For Cu2ZnSnSe4 (I-4), we look for the biaxial strain in the (100) plane that gives a volume per atom of 22.72 Å³, accepting a deviation of 0.01 Å³. The runs are done with the unnamed code at the PBEsol level. Keep in mind that calculations are possible at -0.5, 0, +0.5 and +1 % and at no other settings.

Run 1 is made at -0.5 %. Result: 22.57 Å³. Known from physics: stretching a crystal usually gives it more volume. With the current value too low, the search moves to 0 % and obtains 22.65 Å³. The last two runs, joined by a straight line, point to roughly +0.44 %. At +0.5 %, the nearest setting available, the result is 22.72 Å³. Since this value is within the tolerance, we stop here, after three runs.